Using VASP 6.6.1 with PBE, I determine at which pressure the volume per atom of Ba2Au3Sb3O8 (R32) is 15.88 Å³, to within 0.06 Å³. I can run the calculations only at the following settings: 0, 2.5, 5 and 7.5 GPa.

Run 1 is at 0 GPa. It gives 16.66 Å³.

The result so far is too high. Since pressure lowers the volume per atom, I move to 5 GPa, which gives 15.86 Å³.

The result lies within the tolerance. I end the search after two runs.